At which pressure does the change in volume per atom of ZrTiPb2O6 (P4/mmm) come to -3.50 %, to within 0.20 %? Calculations with SevenNet-l3i5 in SevenNet are used to find out. Only the settings 3, 6, 9 and 12 GPa can be run.

Run 1 at 12 GPa gives -6.37 %.

Because the first run was made at an end setting and gave a value below the target, the search can continue on one side only. The next run uses 9 GPa and gives -4.97 %.

A straight line through the last two runs reaches the target at about 5.9 GPa. The nearest available setting is 6 GPa, which gives -3.46 %.

This meets the target of -3.50 % within the tolerance, and the search stops here.